**Matching a target density within crystals of space group I4_1/amd that contain oxygen**

One at a time, candidates from 9 crystals of space group I4_1/amd that contain oxygen are calculated with r2SCAN in VASP, until one shows a density of 7.58 g/cm³ within 0.10 g/cm³.

The table below gives the mean atomic mass of every candidate, which is known in advance.

| candidate | mean atomic mass (u) |
|---|---|
| LiScO2 | 20.97 |
| YSbO4 | 45.78 |
| LuNbO4 | 55.31 |
| YPO4 | 30.65 |
| Fe2PO5 | 27.83 |
| YAsO4 | 37.97 |
| TaO2 | 70.98 |
| HfGeO4 | 52.52 |
| NbO2 | 41.63 |

Earlier results for crystals of space group I4_1/amd that contain oxygen show that those with a higher mean atomic mass mostly have a higher density. This guides the choice of the next candidate.

For the first candidate, LiScO2, the result is 3.42 g/cm³.

To bring the value up, a crystal with a higher mean atomic mass is chosen: HfGeO4, at 52.52 u. It gives 7.57 g/cm³.

This is the crystal the search was looking for, found after two runs.